The volume per atom of CdTe (zinc blende) as a function of strain along [111] under uniaxial stress

At which strain along [111] under uniaxial stress does the volume per atom of CdTe (zinc blende) reach 35.5 Å³, within 0.1 Å³? We answered this with calculations using PBE in the unnamed plane-wave code. Calculations are available only at -4.5, -3, -1.5 and 0 %, so the answer is limited to these settings.

At -1.5 %, the starting point, the result is 36.0 Å³. The value so far is too high, and since stretching a crystal usually gives it more volume, the next run moved to -3 %, which gave 35.8 Å³.

By a linear estimate from the last two results the target lies near -5.2 %, so the next run was at -4.5 %, the closest available, giving 35.5 Å³. The result falls within the tolerance, so no further runs are needed. In total the search took three runs.